## Finding the share of Sr replaced by Ba that gives SrAlSiH (P3m1) the transverse speed of sound we want

For SrAlSiH (P3m1), we look for the share of Sr replaced by Ba that brings the transverse speed of sound to 3.5 km/s, within 0.1 km/s. Each run uses PBEsol in Quantum ESPRESSO. Here the calculations cover 0, 33.3, 66.7 and 100 % and no other settings.

At 66.7 %, our first calculation gives 3.3 km/s. That lands below the target. To see which way to go, we run a second time at 100 % and get 3.2 km/s. We take a linear estimate through the last two runs: about 0 %. The nearest available setting, 0 %, gives 3.7 km/s. A straight line through the last two runs hits the target at about 40 %. The nearest setting we can use is 33.3 %, and it gives 3.5 km/s. That is within the tolerance, so we stop here after four runs.

Here are all the runs we just went through, in the order we made them.

```
share replaced (%)  transverse speed of sound (km/s)
66.7                                             3.3
100                                              3.2
0                                                3.7
33.3                                             3.5
```